This section determines, by PBE calculations in Quantum ESPRESSO, the biaxial strain in the (001) plane that brings the mean nearest-neighbour distance of ZrTi2MoC4 (C2/m) to 2.1705 Å within 0.0006 Å. Calculations are available only at the following settings: -1.5, -1, -0.5 and 0 %.

Run 1: at 0 %, result 2.1789 Å. The setting -1 % is chosen next, since the value so far is too high and stretching a crystal usually moves its atoms apart. The calculation at -1 % gives 2.1708 Å. With this result the target of 2.1705 Å is reached within the tolerance, and the search stops.